In this exercise, the minimum direct gap of 9 crystals of space group Imm2 that contain selenium is calculated one candidate at a time, using HSEsol in VASP, until one comes within 0.07 eV of 2.16 eV. The crystal structures had been relaxed with r2SCAN before these calculations were carried out.

The mean atomic mass needs no calculation, as it is known for all candidates. It is shown in the table below.

| candidate | mean atomic mass (u) |
|---|---|
| SrCaSn2Se6 | 83.89 |
| Zn5TeSeS3 | 62.97 |
| LaSc3Se6 | 74.76 |
| Cd3Te2Se | 111.90 |
| MgZn3CdSe5 | 72.77 |
| SrSn2PbSe6 | 100.61 |
| Mg3Te2Se | 67.85 |
| BaSrSn2Se6 | 93.62 |
| Zn3Te2Se | 88.39 |

In earlier results for crystals of space group Imm2 that contain selenium, crystals with a higher mean atomic mass have usually had a smaller minimum direct gap. The search makes use of this trend. First, BaSrSn2Se6 is calculated, giving a minimum direct gap of 0.23 eV. The result is below the target, so we move to a crystal with a lower mean atomic mass. We choose Mg3Te2Se (67.85 u), which gives 2.91 eV. The last two results, joined by a straight line, point to a mean atomic mass near 75.06 u. We therefore try LaSc3Se6 (74.76 u), the nearest remaining candidate, and obtain 1.40 eV. A linear estimate from the last two results suggests a mean atomic mass of about 71.28 u. Among those left, MgZn3CdSe5 is nearest, with 72.77 u. Its result is 2.17 eV. This crystal meets the requirement, so no further candidates need to be checked.